The task is to find the biaxial strain in the (0001) plane at which the mean nearest-neighbour distance of Al2SeS (P-6m2) reaches 2.356 Å, to within 0.002 Å. Calculations with PET-OMAD-S+D3(BJ) in UPET 0.3.1 are used to answer it. Calculations can only be run at the following settings: -3.6, -2.4, -1.2 and 0 %.

The first run, at 0 %, gives 2.368 Å. It is known that stretching a crystal usually moves its atoms apart. As the present value is too high, the next run uses -1.2 %, which returns 2.356 Å. This is within tolerance of the target, so the search ends after two runs.